This exercise finds the strain along [110] under uniaxial stress giving Al2Ga4Sb3P3 (P-4m2) a transverse strain of -0.899 %, within 0.090 %. All runs are SevenNet-0 calculations in SevenNet 0.13.0. Only the settings -2.4, -1.2, +1.2 and +2.4 % are available for runs.

We start at -2.4 % and obtain 0.895 %. So far the result is too high. We know that a crystal that is stretched in one direction usually shrinks across it. This points to +1.2 % as the next setting, which gives -0.422 %. The last two runs define a line that meets the target near +2.5 %. Running at +2.4 %, the nearest setting, gives -0.842 %. The result lies within the tolerance, and the target of -0.899 % is met after three runs.